GaInP2 (P-4m2): strain normal to the plane as a function of biaxial strain in the (001) plane

This entry seeks the biaxial strain in the (001) plane at which GaInP2 (P-4m2) has a strain normal to the plane of -1.88 %. A deviation of 0.20 % is accepted. The runs use PBE in CP2K. Runs are available only at the following settings: -2, -1, +1 and +2 %.

A first calculation at -2 % yields 1.87 %. The result up to now is too high. The relevant fact is that a crystal that is stretched in a plane usually gets thinner across it. This points toward +1 %. At +1 % the value is -0.95 %.

By a linear estimate, the target lies near +2.0 %. The next run uses +2 %, which is nearest. It gives -1.92 %. This is close enough to the target. No further runs are needed.